We look for a crystal with a maximum gap near the Fermi level of 2.1 eV within 0.1 eV among 13 point defects in crystals that contain scandium. Each candidate gets its own r2SCAN calculation in the unnamed code. Earlier calculations give the distance to the site's neighbours of each candidate, as the following table lists.

```
candidate   crystal structure                                                              defect  mean distance to neighbours (Å)
ScAlInN3                P-3m1                                          Hf-doped, cell of 48 atoms                             2.21
YSc3Al2N6                  C2                                          Sn-doped, cell of 36 atoms                             2.24
Sc2GaIn2N5                 Cm                                           S-doped, cell of 30 atoms                             2.51
Y3Sc4N7                  C2/m                                          Zr-doped, cell of 42 atoms                             2.27
ScGaIn2O6                  R3                                          Sn-doped, cell of 40 atoms                             2.08
ScVO4                I4_1/amd                                          Ta-doped, cell of 36 atoms                             1.83
ScZn3AlO6                 R3m                                          In-doped, cell of 44 atoms                             2.10
YScSi2O7                   C2                                          Al-doped, cell of 33 atoms                             1.75
ScB3O6                     C2                                          Pb-doped, cell of 40 atoms                             2.34
ScTlS2               P6_3/mmc  Cd-doped, +1% biaxial strain in the (0001) plane, cell of 32 atoms                             2.68
ScInN2                   R-3m                  7.69% Ti, +1.6% biaxial strain in the (0001) plane                             2.24
Y3Sc2InN6                P3m1                                          Hf-doped, cell of 36 atoms                             2.25
ScAlGa4N6                  Cm                                           S-doped, cell of 36 atoms                             2.33
```

Earlier results for point defects in crystals that contain scandium show that those with a larger distance to the site's neighbours mostly have a smaller maximum gap near the Fermi level. We use this to guide the choice. We start with Sn-doped ScGaIn2O6, which gives 2.8 eV. Since the value is too high, we choose ScInN2 with 7.69% Ti, with a larger distance to the site's neighbours of 2.24 Å, and obtain 1.7 eV. A linear estimate from the last two results suggests a distance to the site's neighbours of roughly 2.18 Å. The closest remaining candidate is Hf-doped ScAlInN3 (2.21 Å), which yields 2.0 eV. The result satisfies the target 2.1 eV, so the search ends here. It takes three runs.